# The mean nearest-neighbour distance of Mn3Co2Ni4Pt3 (P2/m) as a function of shear strain between [100] and [010]

The goal is a mean nearest-neighbour distance of 2.5773 Å for Mn3Co2Ni4Pt3 (P2/m), with a tolerance of 0.0020 Å. We vary the shear strain between [100] and [010] and calculate each case with PET-OMat-S in UPET. The available settings are limited to 0, +1.12, +2.25 and +3.38 %. Other settings cannot be computed.

At 0 %, the starting point, the value comes out as 2.5925 Å.

The first setting tried was the outermost one available. The value it produced was too high. Only one direction is left open. The next run uses +2.25 % and returns 2.5699 Å.

From the last two points, a straight line predicts the target at roughly +1.5 %. At +1.12 %, the nearest available setting, we get 2.5820 Å.

The settings +1.12 % and +2.25 % are neighbours, and the target of 2.5773 Å lies between their results. Neither result is within the tolerance, though. The closest is +1.12 %, with 2.5820 Å. A straight line between the two results reaches the target at about +1.6 %.